## How the share of Al replaced by Ga can bring AlCdSbTe (R3m) to a wanted band gap

To find out at which share of Al replaced by Ga the band gap of AlCdSbTe (R3m) equals 1.0 eV to within 0.1 eV, a series of HSE06 calculations was run in VASP. Only the settings 0, 33.3, 66.7 and 100 % were available for the runs.

At 100 %, the first calculation gives 0.6 eV.

A value below the target was obtained in the first run, which used a setting at one end of the range. The search is therefore continued on the one remaining side, with 66.7 %. The result is 1.0 eV. This value is sufficiently close to the target, and so no further runs were needed.